Using UPET 0.3.1 with PET-OMat-S, we screen 11 crystals that contain germanium one by one for a longitudinal speed of sound of 4.9 km/s within 0.1 km/s. The mean atomic mass, already known, is listed for each candidate:

| candidate | mean atomic mass (u) |
|---|---|
| GePb3C2 (Cm) | 119.71 |
| V2GePb (Pmmm) | 95.43 |
| MnPtGe (P6_3/mmc) | 107.55 |
| Pd4Si3Ge (Pm) | 72.82 |
| VMoGe4 (Cmme) | 72.90 |
| Si5Ge4PbC2 (Cm) | 55.18 |
| AlNi4Ge3 (Im-3m) | 59.96 |
| Li2GeTe3 (Imm2) | 78.22 |
| Ge2SnPb (P-4m2) | 117.79 |
| Ru4Ge3Sn (R3) | 92.61 |
| Si5GeC4 (Imm2) | 26.11 |

Earlier results show that crystals that contain germanium with a higher mean atomic mass mostly have a lower longitudinal speed of sound. The selection follows this trend. The calculation begins with MnPtGe and yields 3.6 km/s. Since the value lies below the target, we turn to Ru4Ge3Sn, whose mean atomic mass is lower at 92.61 u. It gives 4.9 km/s. This is the crystal sought, found after two runs.